### Matching a set density within a group of crystals that contain mercury

We look among 13 crystals that contain mercury for a density of 9.001 g/cm³ within 0.100 g/cm³, calculating one candidate after another with SCAN+rVV10 in VASP. Already available for all candidates is the mean atomic mass:

<table>
<tr><th>candidate</th><th>mean atomic mass (u)</th></tr>
<tr><td>Cd2HgTe3 (Imm2)</td><td>135</td></tr>
<tr><td>HgSe (wurtzite)</td><td>140</td></tr>
<tr><td>Cd2HgSeS2 (Imm2)</td><td>95</td></tr>
<tr><td>HgTe (rock salt)</td><td>164</td></tr>
<tr><td>HgSnS2 (P3m1)</td><td>96</td></tr>
<tr><td>Cd2HgC3N6 (C2/m)</td><td>45</td></tr>
<tr><td>CdHg2C3N6 (C2/m)</td><td>53</td></tr>
<tr><td>HgPbTe2 (P4/mmm)</td><td>166</td></tr>
<tr><td>HgTe (wurtzite)</td><td>164</td></tr>
<tr><td>HgS (zinc blende)</td><td>116</td></tr>
<tr><td>Zn3HgSe4 (P-4m2)</td><td>89</td></tr>
<tr><td>HgCN2 (R-3m)</td><td>60</td></tr>
<tr><td>HgS (P3_221)</td><td>116</td></tr>
</table>

For crystals that contain mercury, earlier results link a higher mean atomic mass mostly to a higher density. The next candidate is picked accordingly. For HgTe (wurtzite), tried first, the density comes out at 8.055 g/cm³. The result is too low. HgPbTe2, with the higher mean atomic mass of 166 u, follows and gives 9.019 g/cm³. So this crystal is the one sought.